Matching a desired substitution energy within a set of ruthenium-doped crystals

Which of 11 ruthenium-doped crystals has a substitution energy of 4.715 eV, within 0.300 eV? To find out, we calculate the substitution energy of one candidate after another with r2SCAN in the unnamed plane-wave code.

The table below gives the distance to the site's neighbours of the candidates, as obtained in earlier calculations.

| candidate | crystal structure | defect | mean distance to neighbours (Å) |
|---|---|---|---|
| ZrV2 | cubic Laves | Ru-doped, cell of 24 atoms | 2.54 |
| WMoO4 | – | Ru-doped, sheet, cell of 36 atoms | 2.19 |
| Os | hcp | Ru-doped, cell of 36 atoms | 2.71 |
| ZrHf3Ti2N6 | C2/m | Ru-doped, cell of 24 atoms | 2.23 |
| Fe6Si | R-3m | Ru-doped, cell of 28 atoms | 2.52 |
| Ta3N5 | Cmcm | Ru-doped, cell of 48 atoms | 2.06 |
| LiTaO3 | R3c | Ru-doped, cell of 40 atoms | 2.13 |
| Rh | fcc | Ru-doped, cell of 27 atoms | 2.67 |
| AlGa2InAs4 | R3m | Ru-doped, cell of 48 atoms | 2.39 |
| Al5FeCu4 | P4/mmm | Ru-doped, cell of 40 atoms | 2.51 |
| NbN | WC type | Ru-doped, cell of 36 atoms | 2.32 |

Since earlier results for ruthenium-doped crystals show that a larger distance to the site's neighbours mostly goes with a lower substitution energy, the distance to the site's neighbours serves as a guide in this search.

The search begins with Ru-doped NbN. Its calculated substitution energy is 3.842 eV. That is below the target, so we choose Ru-doped ZrHf3Ti2N6, whose distance to the site's neighbours of 2.23 Å is smaller. It gives 4.627 eV. This crystal therefore meets the requirement, which completes the search.